**Search over biaxial strain in the (10-10) plane for a target volume per atom of SiO2 (P6_222)**

For SiO2 (P6_222), the question was at which biaxial strain in the (10-10) plane its volume per atom would equal 14.04 Å³, within 0.01 Å³. It was answered with PBE+D3(BJ) calculations run in VASP 6.6.1. No runs were possible at settings other than -0.75, 0, +0.75 and +1.5 %.

The search began at -0.75 %, which gave 13.75 Å³. The value so far was too low. Since stretching a crystal usually gives it more volume, the next run used 0 %, which gave 13.85 Å³. A straight line through the last two runs reached the target at about +1.43 %. The nearest available setting was +1.5 %, which gave 14.04 Å³. The result matched the target of 14.04 Å³ within the tolerance, and no further runs were made.